Which of 10 point defects in crystals that contain arsenic has a change in volume per atom of −1.432 %, within 0.200 %? Candidates are run in turn with PET-MAD-S 1.6+D3(BJ) in UPET.

The distance to the site's neighbours of each candidate is known from earlier calculations and is listed below.

```
candidate    crystal structure                      defect  mean distance to neighbours (Å)
Ga7InAs8                    Cm  Si-doped, cell of 32 atoms                             2.40
Al4Ga3As5P2                 Cm                      25% Sn                             2.59
Al3GaSb3As                 R3m  Hg-doped, cell of 32 atoms                             2.73
Ga7As3P4                    R3  In-doped, cell of 28 atoms                             2.54
Ga3As2P                   Imm2  Sn-doped, cell of 30 atoms                             2.54
Al3Sb2As                  P3m1                    12.5% Ge                             2.43
SrZn2As2                 P-3m1  Si-doped, cell of 30 atoms                             2.45
Ga3AgAs2Se2              P-4m2  Pb-doped, cell of 32 atoms                             2.76
AlIn2SbAs2                P3m1                      25% Cd                             2.65
InAs                      Pa-3  Sn-doped, cell of 32 atoms                             2.65
```

In earlier results for point defects in crystals that contain arsenic, distances to the site's neighbours and changes in volume per atom mostly moved in the same direction: a larger distance to the site's neighbours, a larger change in volume per atom. This trend guides the selection here.

First candidate: Al4Ga3As5P2 with 25% Sn. Calculated change in volume per atom: 3.809 %.

The value exceeds the target. Next is Al3Sb2As with 12.5% Ge, which has a smaller distance to the site's neighbours (2.43 Å). Result: −1.779 %.

By a linear estimate the target corresponds to a distance to the site's neighbours of about 2.44 Å. The nearest remaining candidate, Si-doped SrZn2As2 (2.45 Å), gives 0.118 %.

Status after three runs: no crystal found. The results and the search rule place the distance to the site's neighbours of the wanted crystal between 2.43 Å and 2.45 Å, and no remaining candidate has a distance to the site's neighbours there. Closest so far: Al3Sb2As with 12.5% Ge, with −1.779 %.